The task is to find, among 13 crystals of space group Cmmm, one with a density of 5.04 g/cm³ within 0.20 g/cm³. Each candidate is calculated in turn with PET-OMAD-S in UPET 0.3.1. The table gives the known mean atomic mass of the candidates:

| candidate | mean atomic mass (u) |
|---|---|
| LuMg2B6 | 32 |
| Mg2SnPbS4 | 63 |
| Zr3MoN4 | 53 |
| Y2Sc4AlGaN8 | 35 |
| NbVS4 | 45 |
| NaBiS2 | 74 |
| HfNb7N8 | 59 |
| Ge3SnS4 | 58 |
| Ge3SnSe4 | 82 |
| YVAl6 | 38 |
| TaW | 182 |
| MgZnF4 | 28 |
| Al3Pd5 | 77 |

Since earlier results for crystals of space group Cmmm mostly pair a higher mean atomic mass with a higher density, this trend directs the search. For Ge3SnSe4, the first candidate, the calculation gives 5.98 g/cm³. Above the target: a lower mean atomic mass is needed, and NaBiS2, at 74 u, gives 5.26 g/cm³. Too high. Next is Mg2SnPbS4, chosen for its lower mean atomic mass of 63 u, and it gives 4.85 g/cm³. That matches the target of 5.04 g/cm³, and the search stops after three runs.